### Target mean nearest-neighbour distance of Sn3N4 (P6_3/m): search over the strain along [0001] under uniaxial stress

This search seeks the strain along [0001] under uniaxial stress for which the mean nearest-neighbour distance of Sn3N4 (P6_3/m) equals 2.050 Å within 0.001 Å. All runs are PBE calculations in the unnamed plane-wave code. Only the settings -1.5, -0.75, 0, +0.75 and +1.5 % are available for calculation.

Run 1 is at 0 % and gives 2.052 Å. The search has so far given a value that is too high. We used the fact that stretching a crystal usually moves its atoms apart to choose the next setting. That setting is -0.75 %. The result is 2.050 Å. The target is met within the tolerance. The search ends with this run.